Using r2SCAN in the unnamed code, I vary the strain along [010] under uniaxial stress until the band gap of Zr3HfSe12 (Cm) is 0.81 eV to within 0.02 eV. I used structures relaxed beforehand with HSE06+D3. For this, I am restricted to runs at -3, -1.5, 0, +1.5 and +3 %.

Run 1 at 0 %: 0.68 eV. The value is below the target. To find out which way to move, I ran +3 %, which gives 0.88 eV. By a straight line through the last two results, the target lies at about +2.0 %. I ran the nearest setting, +1.5 %, and got 0.80 eV. Good enough: the result is within tolerance, and I made three runs in total.